Using HSE06 in VASP, the minimum direct gap was calculated for one candidate at a time, to find which of 13 crystals that contain calcium reaches 3.378 eV, within 0.200 eV.

The table lists the volume per atom of the candidates, as obtained in earlier calculations.

| candidate | structure | volume per atom (Å³) |
|---|---|---|
| Ca2TeS | R-3m | 27.57 |
| Ca2MgPN | P4/mmm | 18.63 |
| Sr2CaTe3 | P-3m1 | 35.81 |
| CaTiO3 | I4/mcm | 11.15 |
| Ca2MgO3 | P-3m1 | 12.33 |
| CaSiAs2 | I-42d | 24.15 |
| Ca2PbO4 | I4/mmm | 15.04 |
| CaPb2O5 | C2/c | 15.52 |
| CaSnO3 | R-3 | 13.42 |
| Ca2ZrO4 | I4/mmm | 14.37 |
| CaSi2O5 | C2/c | 10.07 |
| CaS2 | Immm | 23.52 |
| CsCaI3 | Cmcm | 45.58 |

Within crystals that contain calcium, the volume per atom and the minimum direct gap have mostly moved in opposite directions in earlier results: a larger volume per atom, a smaller minimum direct gap. That helps decide where to look.

The search begins with Ca2MgPN, which gives 0.326 eV.

Since the value is too low, the next candidate should have a smaller volume per atom. That is CaSi2O5, at 10.07 Å³, and it yields 7.171 eV.

A straight-line estimate through the last two results lands at a volume per atom of about 14.81 Å³. Since Ca2PbO4, at 15.04 Å³, is closest among the rest, it was run next and gave 3.388 eV.

The search is finished: this is the crystal that was sought, found after three runs.